Among 11 crystals that contain aluminium, one with a band gap of 5.58 eV within 0.20 eV is sought. Candidates are calculated one after another using PBE+D3(BJ) in VASP. All structures had been relaxed with PBE prior to the calculations reported here. The mean atomic mass of each candidate is already known and is listed below.

\begin{tabular}{lr}
\hline
candidate & mean atomic mass (u) \\
\hline
AlPO4 (P3\_121) & 20.33 \\
Al2Ga2As3P (R3m) & 56.14 \\
Al3SbAs2 (Pm) & 58.76 \\
AlBiO3 (R-3c) & 56.79 \\
AlIn3As4 (Amm2) & 83.89 \\
AlCu (Pmmn) & 45.26 \\
BaSrAlGa7 (Cm) & 74.00 \\
Al4AsP3 (R3m) & 34.47 \\
AlInBAs2P (C222\_1) & 55.57 \\
AlGaSiO5 (Pc) & 25.60 \\
Al2GaInP4 (Cm) & 45.30 \\
\hline
\end{tabular}

Earlier calculations on crystals that contain aluminium indicate that mean atomic mass and band gap mostly move in opposite directions: a higher mean atomic mass usually accompanies a smaller band gap. The candidates are chosen accordingly.

Calculated first, AlIn3As4 has a band gap of 0.00 eV.

This is too low, so a crystal with a lower mean atomic mass is taken next: AlGaSiO5, whose mean atomic mass is 25.60 u. It gives 3.80 eV.

As the result falls short of the target, the next candidate has a lower mean atomic mass. This is AlPO4, at 20.33 u, which gives 5.51 eV.

With its result inside the tolerance, this crystal is the one sought, and no further candidates are examined.